We determine the thickness of a film with (110) faces at which the electron affinity of HgSe (zinc blende) reaches 5.009 eV within 0.040 eV, using PBE+D3(BJ) calculations in VASP 6.6.1. All structures had been relaxed with PBE prior to these calculations. Calculations are available only at the following settings: 4.4, 6.6, 8.9 and 11.1 Å.

The search starts at 6.6 Å, giving 4.679 eV.

Too low. To determine the trend, a second run is made at 11.1 Å, yielding 4.997 eV. This lies within the tolerance, and the search ends.